A target longitudinal speed of sound among crystals of space group C2/m

We have 13 crystals of space group C2/m and want one whose longitudinal speed of sound is 6.264 km/s, plus or minus 0.200 km/s. One candidate at a time, we calculate it with PET-OMAD-S in UPET.

The table below lists the mean nearest-neighbour distance for every candidate, taken from earlier calculations.

| candidate | mean nearest-neighbour distance (Å) |
|---|---|
| ZrTiW2C4 | 2.15 |
| Pb5Se3S2 | 2.99 |
| Ta2Nb4C3 | 2.18 |
| Zr6C5 | 2.25 |
| Hf4CN3 | 2.25 |
| Ta2Nb2V3N7 | 2.07 |
| K3LaY2Te6 | 3.18 |
| Hf2Ta3 | 2.84 |
| Na6ZnGe2 | 2.82 |
| WMo5N6 | 2.15 |
| Pb6Te5Se | 3.16 |
| Y2Sc2AlN5 | 2.18 |
| Hf3Ti2WN6 | 2.16 |

For crystals of space group C2/m, the mean nearest-neighbour distance and the longitudinal speed of sound have mostly moved in opposite directions in earlier results: a larger mean nearest-neighbour distance, a lower longitudinal speed of sound. That tells us where to look next. So we try Hf4CN3 first, and the longitudinal speed of sound is 5.887 km/s. The result is below the target, so we pick a crystal with a smaller mean nearest-neighbour distance, namely Hf3Ti2WN6 at 2.16 Å, and get 6.336 km/s. That is within the tolerance, so this crystal is the one we were looking for, found after two runs.